What thickness of a film with (11-20) faces puts the electron affinity of CsGeBr3 (R3m) at 3.46 eV? Within 0.02 eV is good enough. We try settings one by one with PBE in GPAW. The choices are 4, 8, 12 and 16 Å. Those are the only settings we can run.

First run: 8 Å. Result: 3.22 eV. The value is too low. To see which way it moves, we need a second run. At 16 Å it's 3.53 eV.

We know it's between 8 Å and 16 Å. Try 12 Å. That gives 3.47 eV. That is inside the tolerance. We end the search after three runs.